This search concerns Si2GeSnO8 (Immm). We want its change in volume per atom to come to -2.3 %, within 0.2 %, by choosing the pressure. Each setting is calculated with PBEsol in SIESTA. The calculations can be done only at 3, 6, 9 and 12 GPa.

The first run is at 3 GPa. It gives -1.2 %. The first run was made at an extreme setting. Its result was too high. That leaves only the settings on one side. The next choice is 6 GPa, which gives -2.4 %. This value is close enough to the target. No further runs are needed. To hit exactly -2.3 %, the setting would be about 5.75 GPa. This follows from interpolation between the runs.